The thickness of a film with (10-10) faces giving ZnS (wurtzite) a minimum direct gap of 2.191 eV (within 0.010 eV) is sought. Each run uses PBE in VASP. Runs are available only at 6.7, 10, 13.3 and 16.7 Å.

Start at 6.7 Å. Result: 2.354 eV.

Result of the first run is above the target. That run already sat at the limit of the range, so the search can only move one way. 10 Å gives 2.237 eV.

Continue further, to 13.3 Å: 2.185 eV.

Result 2.185 eV at 13.3 Å, within tolerance. Search ends.